Looking among films that contain arsenic for a given electron affinity

Aim: find which of 9 films that contain arsenic reaches an electron affinity of 3.46 eV, give or take 0.05 eV. Method HSE06, program VASP, one crystal at a time. The structures were relaxed beforehand with PBEsol, not with the method used here. Table of band gap for the candidates, taken from earlier calculations:

```
candidate            crystal structure                     film  band gap (eV)
AlIn2Sb2As(11-20)                 P3m1                    6.6 Å            0.7
BAs(110)                             –  12 Å, As at the surface            0.9
Al2AsP(11-20)                      R3m                   13.8 Å            1.6
Al5InAs6(010)                       Cm                    6.1 Å            0.9
Al2GaSbAs2(11-20)                 P3m1                    4.1 Å            2.3
Al3As2P(100)                     I-4m2                    5.9 Å            0.9
Mg5Si5Bi2As8(11-20)                  –  10 Å, Bi at the surface            0.7
B2SbAs(11-20)                      R3m                    8.9 Å            1.0
AlGaSbAs(11-20)                   P3m1                    4.2 Å            2.3
```

In earlier results for films that contain arsenic, band gaps and electron affinities mostly move in opposite directions, a larger band gap with a smaller electron affinity. That guides which candidate I try. Run 1 is AlIn2Sb2As(11-20), giving 4.50 eV. Since the value is too high, I pick Al2GaSbAs2(11-20), whose band gap is larger at 2.3 eV. Result: 3.44 eV. It matches 3.46 eV within the tolerance, so this is the crystal I wanted.